Using PBE in GPAW, candidates from 10 crystals of space group Pmn2_1 are calculated in turn to find a minimum direct gap of 0.544 eV, within 0.090 eV. Geometries come from an earlier relaxation with PBEsol.

For guidance, the known mean atomic mass of all candidates:

\begin{tabular}{lr}
\hline
candidate & mean atomic mass (u) \\
\hline
GaAlP2 & 40 \\
MgCd2S3 & 58 \\
FeTeSe & 87 \\
InCd2AgS4 & 72 \\
ZrGeO4 & 38 \\
AlHO2 & 15 \\
GaInP2 & 62 \\
SiGeO4 & 27 \\
MgHg2S3 & 87 \\
SnSiO4 & 35 \\
\hline
\end{tabular}

Earlier results for crystals of space group Pmn2_1 show that those with a higher mean atomic mass mostly have a smaller minimum direct gap. This guides the choice.

1. The search begins with SiGeO4, whose minimum direct gap is 2.922 eV.
2. The value lies above the target. A higher mean atomic mass is called for, and GaInP2, at 62 u, gives 1.040 eV.
3. Following a straight line through the last two results, a mean atomic mass of about 71 u should fit. InCd2AgS4, with 72 u, is the nearest remaining and gives 0.797 eV.
4. Since the value is too high, FeTeSe is tried next for its higher mean atomic mass of 87 u. It gives 0.585 eV.

Close enough to 0.544 eV, so this crystal is the one looked for.